Finding the uniaxial strain along x that gives BN (P6_3/mmc) a chosen energy above the undeformed crystal

This section searches for the uniaxial strain along x that gives BN (P6_3/mmc) an energy above the undeformed crystal of 8.0 meV/atom, within 1.0 meV/atom, using PBEsol in the unnamed code. Only the settings -3, -2.4, -1.8, -1.2 and -0.6 % can be used for runs.

The search begins with a run at -0.6 %, which gives 0.9 meV/atom. The current value is too low. Since the energy rises as the crystal is deformed further, the next setting has to lie on the side that corrects this, which is -1.8 %. It gives 8.3 meV/atom. Since this is close enough to 8.0 meV/atom, within the tolerance, no further runs are needed. The search took two runs in total.